## Selecting among crystals of the WC type by volume per atom

Using r2SCAN in VASP 6.6.1, the volume per atom was computed candidate by candidate to find, among 12 crystals of the WC type, one at 19.92 Å³ within 0.50 Å³.

Each candidate is listed below together with its known mean atomic mass.

| candidate | mean atomic mass (u) |
|---|---|
| AgRh | 105.39 |
| KPt | 117.09 |
| CuPb | 135.37 |
| TiO | 31.93 |
| AlSn | 72.85 |
| NiO | 37.35 |
| WC | 97.93 |
| MgO | 20.15 |
| CrN | 33.00 |
| AgAu | 152.42 |
| TaN | 97.48 |
| MoP | 63.46 |

The selection relied on a trend observed earlier for crystals of the WC type: where the mean atomic mass was higher, the volume per atom was mostly larger as well.

We began with NiO, which gave 9.11 Å³. The value lay below the target, and the search moved to a higher mean atomic mass. The candidate KPt, with a mean atomic mass of 117.09 u, gave 20.22 Å³. The result met the target of 19.92 Å³ within the tolerance, and this crystal was taken as the one sought.